At which strain along [111] under uniaxial stress does the minimum direct gap of MgSe (rock salt) reach 2.226 eV, within 0.010 eV? We answer this with LDA calculations in GPAW. These calculations start from structures relaxed with r2SCAN. No setting other than -4.5, -3, -1.5 and 0 % can be sampled.

Starting from 0 %, the calculation gives 2.291 eV.

The first run used a setting at one end of the available range and gave a value above the target, so only settings on one side remain. The next run, at -1.5 %, gives 2.225 eV.

This lies within the tolerance, and the search ends after two runs.